Among 8 crystals of two elements, we look for a minimum direct gap of 6.01 eV, within 0.20 eV. The minimum direct gap of each candidate is calculated in turn, with HSE06 in the unnamed plane-wave code. The structures used here had already been relaxed with another method, r2SCAN+rVV10.

We do know one thing in advance: the mean atomic mass of each candidate, listed below.

```
candidate,structure,mean atomic mass (u)
ZnS,Cmcm,48.7
WS2,P6_3/mmc,82.7
WSe2,P6_3/mmc,113.9
WS2,R3m,82.7
WTe2,P6_3/mmc,146.3
Se2C,Pna2_1,56.7
CO2,Cmce,14.7
As2Se3,Pnma,77.4
```

The search is guided by a trend seen in earlier results for crystals of two elements, where a higher mean atomic mass mostly goes with a smaller minimum direct gap.

Our first calculation is for As2Se3, with a result of 1.35 eV. Too low. We therefore choose CO2, with a lower mean atomic mass of 14.7 u, and obtain 9.05 eV. The linear estimate gives a mean atomic mass of about 39.5 u. The nearest candidate left is ZnS, whose mean atomic mass is 48.7 u, and its result is 3.28 eV. After three runs, the search ends without a match. The results so far, together with the rule that guided the search, place the wanted crystal at a mean atomic mass between 14.7 u and 48.7 u, but none of the untried candidates falls in that range. The closest result was that of ZnS, at 3.28 eV.